# Which of the crystals of space group P4/mmm comes closest to a target density of states near the Fermi level?

The task is to find, among 10 crystals of space group P4/mmm, one whose density of states near the Fermi level is 0.29 states/eV per atom to within 0.02 states/eV per atom. Each candidate is calculated in turn with rSCAN in VASP 6.6.1. Before these calculations, the structures were relaxed with a different method, PBE.

For each candidate, the mean atomic mass is known in advance. It is listed here.

| candidate | mean atomic mass (u) |
|---|---|
| MnFe3 | 55.62 |
| HfWN2 | 97.59 |
| TiAlBi2O6 | 58.88 |
| NbRh | 97.91 |
| TiInCN | 47.18 |
| BaAl2SnO6 | 40.60 |
| Hf2SN | 100.76 |
| InCu | 89.18 |
| TiWN2 | 64.93 |
| Sr2TiNbO6 | 41.20 |

Earlier calculations on crystals of space group P4/mmm show that the density of states near the Fermi level mostly increases with the mean atomic mass. This rule, which we apply only to crystals of space group P4/mmm, guides the choice. The first candidate is Hf2SN, and its density of states near the Fermi level comes out as 0.50 states/eV per atom. Too high. We therefore choose HfWN2, whose mean atomic mass is lower (97.59 u), and find 0.54 states/eV per atom. The result for HfWN2 moved away from the target, against the rule of thumb. So the mean atomic mass is not all that counts, and we continue. We are above the target, so we move to TiWN2, with a lower mean atomic mass of 64.93 u. Its result is 0.55 states/eV per atom. For TiWN2 the result moved the wrong way. The mean atomic mass is a useful guide but not a complete one, so we continue. We are above the target, so we move to Sr2TiNbO6, with a lower mean atomic mass of 41.20 u. Its result is 0.20 states/eV per atom. From a straight line through the last two results we estimate a mean atomic mass of 47.30 u. The nearest candidate left is TiInCN, with 47.18 u, giving 0.29 states/eV per atom. This is the crystal we were looking for, so the search ends after five runs.